## Setting share of Bi replaced by As for a target lattice parameter a in Ca4Bi2O (I4/mmm)

The question is at which share of Bi replaced by As the lattice parameter a of Ca4Bi2O (I4/mmm) reaches 4.511 Å, within 0.010 Å. Calculations with PBEsol in VASP answer it. Only the settings 0, 25, 50, 75 and 100 % are available for runs.

A first calculation at 50 % yields 4.597 Å. The target is lower. With one run only, the way to go is unclear. The next run is at 25 %. It gives 4.640 Å. The last step went the wrong way. The next run is on the other side, at 75 %. It gives 4.547 Å. A straight line through the two latest points reaches the target at roughly 94 %. The setting 100 % comes closest. The run there gives 4.508 Å. The result matches the target of 4.511 Å within the tolerance. The search stops after four runs.